# Volume per atom of Ti5NbC3N3 (Cm) and the strain along [100] under uniaxial stress required for a given value

Which strain along [100] under uniaxial stress gives Ti5NbC3N3 (Cm) a volume per atom of 10.077 Å³, to a tolerance of 0.006 Å³? Runs with PET-OMat-S in UPET settle the question. Only the settings -2.4, -1.6, -0.8 and 0 % may be used for the runs.

A first run at -2.4 % gives 10.038 Å³. The search has so far produced a value that is too low. Because stretching a crystal usually gives it more volume, it proceeds to -0.8 %, where the result is 10.119 Å³.

A straight line through the last two runs reaches the target at about -1.63 %. The nearest available setting, -1.6 %, gives 10.079 Å³. That result lies within the tolerance, and the search is complete.

All runs are summarised in the table below, in chronological order.

```
strain (%),volume per atom (Å³)
-2.4,10.038
-0.8,10.119
-1.6,10.079
```